The Poisson's ratio of ScAuSn (half-Heusler) should come to 0.3013, within 0.0020. Calculations in the unnamed plane-wave code with r2SCAN show at which share of Sn replaced by Ge this happens. Runs are possible only at 0, 25, 50, 75 and 100 %.

At 100 %, the first result is 0.3140. The first run uses the setting at one end of the range and gives a value that is too high. Only settings on one side remain, so 50 % comes next. It gives 0.2968. With the target between the values at 50 % and 100 %, the next setting is 75 %, between the two. It yields 0.3051. The search ends without a match. The target of 0.3013 lies between the results for 50 % and 75 %, two neighbouring settings, yet both miss by more than the tolerance. 75 % comes closest and gives 0.3051. Linear interpolation puts the target at about 64 %.